Given 11 crystals of space group P6_3mc, we look for one whose density of states near the Fermi level equals 0.670 states/eV per atom within 0.020 states/eV per atom, calculating candidates one by one with PBEsol in GPAW 26.7.0.

The volume per atom of each candidate is known from earlier calculations and is listed below.

| candidate | volume per atom (Å³) |
|---|---|
| BeAgSb | 19.16 |
| BeAuSb | 19.65 |
| CrRuCN | 8.93 |
| RuWCN | 10.23 |
| ScTaInC | 16.26 |
| NbC | 12.76 |
| LiTlGe | 21.55 |
| LiCuSb | 17.39 |
| LuCuSn | 19.84 |
| Ge3C | 17.10 |
| NbSiC2 | 12.16 |

In earlier results for crystals of space group P6_3mc, crystals with a larger volume per atom mostly have a lower density of states near the Fermi level. This rule, which applies to crystals of space group P6_3mc, directs the search.

We begin with NbC and obtain 0.569 states/eV per atom. The result is below target, so a smaller volume per atom is called for. RuWCN has 10.23 Å³ and comes out at 0.643 states/eV per atom. A linear estimate based on the last two runs points to a volume per atom of about 9.31 Å³. CrRuCN, at 8.93 Å³, is the nearest remaining choice and gives 0.678 states/eV per atom. This crystal is the one sought, and the search ends.